The search covers 8 crystals of space group P3m1 that contain nitrogen and looks for a band gap of 0.696 eV within 0.030 eV. Each candidate is calculated in turn with revPBE in FLEUR. All calculations use structures relaxed earlier with PBEsol. Known mean atomic mass for all candidates:

| candidate | mean atomic mass (u) |
|---|---|
| Al3InN4 | 31.5 |
| HfWCN | 97.1 |
| ZnSnN2 | 53.0 |
| AlB2PN2 | 17.9 |
| ZnSiN2 | 30.4 |
| ZnGeN2 | 41.5 |
| Y2Sc3InN6 | 42.6 |
| ZrHfTiN3 | 59.9 |

Among crystals of space group P3m1 that contain nitrogen, earlier results show that a higher mean atomic mass mostly goes with a smaller band gap. This guides the choice of candidates.

The search starts with ZnSnN2, whose band gap comes out as 0.000 eV.

Next, with a lower mean atomic mass: AlB2PN2 (17.9 u), giving 0.686 eV.

The crystal therefore meets the target 0.696 eV, which completes the search.